**Search over biaxial strain in the (001) plane for a set density of SrCaTi2O6 (I-42m)**

The question is which biaxial strain in the (001) plane brings the density of SrCaTi2O6 (I-42m) to 4.57 g/cm³, within 0.01 g/cm³. Calculations with PBE in VASP answer it. The set of possible settings is limited to -4.5, -3, -1.5 and 0 %.

Starting at 0 % yields 4.48 g/cm³. The value so far is too low. It is known that stretching a crystal usually lowers its density. This points to -3 %. The run there gave 4.65 g/cm³.

Fitting a straight line to the last two points puts the target at about -1.6 %. The run at -1.5 %, the nearest option, gives 4.57 g/cm³. This is within the tolerance. The search ends.